### A search among sheets that contain hafnium for a crystal with a given work function

Among 11 sheets that contain hafnium, we seek one whose work function equals 5.845 eV within 0.020 eV. The work function is computed with PBE+D3(BJ) in GPAW, for a single candidate per run. Previous calculations provide the mean nearest-neighbour distance of all candidates, and we summarise them in the table that follows.

| candidate | form | mean nearest-neighbour distance (Å) |
|---|---|---|
| ZrHfTe2Se2 | single layer | 2.7426 |
| HfNbS4 | 3 layers | 2.4872 |
| ZrHf2TaSe8 | single layer | 2.6398 |
| ZrHfNbS6 | 2 layers | 2.5028 |
| HfTaSe2S2 | 2 layers | 2.5290 |
| HfTe2 | 5 layers | 2.8713 |
| ZrHfTaSe6 | single layer | 2.6338 |
| Hf2VSe6 | single layer | 2.5935 |
| Hf3TaSe5S3 | 2 layers | 2.5622 |
| HfTaVSe6 | 2 layers | 2.5635 |
| HfVS4 | single layer | 2.4236 |

To guide the choice, we rely on a trend seen in earlier results for sheets that contain hafnium: where the mean nearest-neighbour distance is larger, the work function is mostly smaller.

For ZrHfTaSe6, the first candidate, the work function is 4.938 eV. The value falls short of the target. A candidate with a smaller mean nearest-neighbour distance is HfVS4 (2.4236 Å), and its result is 5.843 eV. That meets the target of 5.845 eV, so the search stops with this crystal.